Using PBEsol in VASP 6.6.1, the band gap was computed candidate by candidate to find, among 12 crystals of space group I-4m2 that contain sulfur, one at 1.45 eV within 0.08 eV.

Each candidate is listed below together with its known mean atomic mass.

| candidate | mean atomic mass (u) |
|---|---|
| MgZn2SeS2 | 49.7 |
| Zn3Se2S | 64.4 |
| Zn3Hg2SeS4 | 80.5 |
| Mg5Se4S | 46.9 |
| Zn8Te4Se3S | 81.4 |
| Hg3Se2S | 132.0 |
| GeBi2Te2S2 | 115.7 |
| KLiMnS2 | 33.0 |
| BeCd2Te2S | 86.8 |
| GeSb2Te2S2 | 90.8 |
| GeAs2Te2S2 | 77.4 |
| CdSn4S5 | 74.8 |

Among crystals of space group I-4m2 that contain sulfur, a higher mean atomic mass had mostly gone with a smaller band gap in earlier results, and this was used to select the next candidate.

1. First, 2.59 eV was obtained for Mg5Se4S.
2. This result was too high, so a crystal with a higher mean atomic mass was taken next: Zn8Te4Se3S, with 81.4 u, gave 0.88 eV.
3. The last two results, joined by a straight line, pointed to a mean atomic mass of about 69.9 u. Among those left, CdSn4S5 was closest at 74.8 u, and it gave 0.00 eV.
4. Against the expected tendency, CdSn4S5 gave a value further from the target. The mean atomic mass was therefore not the only factor, and the search went on. As the result was too low, MgZn2SeS2 followed, with a lower mean atomic mass of 49.7 u. It gave 1.93 eV.
5. A straight line through the last two results placed the target at a mean atomic mass of about 55.9 u. Of the remaining candidates, Zn3Se2S came closest, with 64.4 u, and gave 1.44 eV.

This crystal was therefore identified as the one sought, and the search ended after five runs.